# Matching a required ionisation energy within a set of films that contain magnesium

Using r2SCAN in VASP 6.6.1, the ionisation energy is calculated for one candidate after another, in order to find which of 9 films that contain magnesium reaches 5.532 eV within 0.060 eV. Before these calculations, the structures were relaxed with PBEsol.

The table below lists the band gap of each candidate, as obtained in earlier calculations.

```json
[
  {"candidate": "Mg6SiGe2(001)", "crystal structure": "Immm", "film": "13.5 Å", "band gap (eV)": 0.621},
  {"candidate": "Mg3TeSeS(11-20)", "crystal structure": "P3m1", "film": "10.6 Å", "band gap (eV)": 2.753},
  {"candidate": "Mg2CdO3(100)", "crystal structure": "C2/m", "film": "19.8 Å", "band gap (eV)": 2.285},
  {"candidate": "MgS2(11-20)", "crystal structure": "R-3m", "film": "9.8 Å", "band gap (eV)": 1.455},
  {"candidate": "KMg3In2Bi3(100)", "crystal structure": "–", "film": "7 Å, In at the surface", "band gap (eV)": 0.326},
  {"candidate": "MgSiN2(11-20)", "crystal structure": "P3m1", "film": "9.3 Å", "band gap (eV)": 2.151},
  {"candidate": "MgO(001)", "crystal structure": "rock salt", "film": "4.2 Å", "band gap (eV)": 4.012},
  {"candidate": "KMgSb(10-10)", "crystal structure": "P6_3mc", "film": "4.2 Å", "band gap (eV)": 1.234},
  {"candidate": "CaMg2Sb2(0001)", "crystal structure": "P-3m1", "film": "7.5 Å", "band gap (eV)": 1.849}
]
```

The choice is guided by earlier results for films that contain magnesium: where the band gap is larger, the ionisation energy is mostly higher as well.

The first candidate is MgS2(11-20), whose ionisation energy comes out as 5.184 eV. Since the value is too low, a candidate with a larger band gap is chosen, namely CaMg2Sb2(0001) (1.849 eV). The calculation gives 4.113 eV. The rule of thumb fails for CaMg2Sb2(0001), whose result moved away from the target. The band gap is thus not decisive on its own, and further candidates are calculated. As the value falls short of the target, the next candidate should have a larger band gap. This is MgO(001), at 4.012 eV, which gives 5.517 eV. The search is thus complete: this crystal meets the requirement within the tolerance.